## Search for the biaxial strain in the (010) plane at which FeCo2NiB2 (Cm) reaches a target density of states near the Fermi level

The biaxial strain in the (010) plane at which the density of states near the Fermi level of FeCo2NiB2 (Cm) equals 1.00 states/eV per atom within 0.01 states/eV per atom is sought. Calculations are carried out with PBEsol in Quantum ESPRESSO. Only the settings -2, -1, 0 and +1 % are available for runs.

The first run is made at −2 % and gives 0.96 states/eV per atom. The first run was made at the extreme setting of the range, and the value obtained there was too low. Only settings on one side remain, so 0 % is run next. It gives 1.03 states/eV per atom. The last two runs are joined by a straight line, which meets the target at roughly −0.9 %. A run at −1 %, the nearest available setting, yields 1.00 states/eV per atom. This is within the tolerance around the target of 1.00 states/eV per atom, and the search is ended after three runs.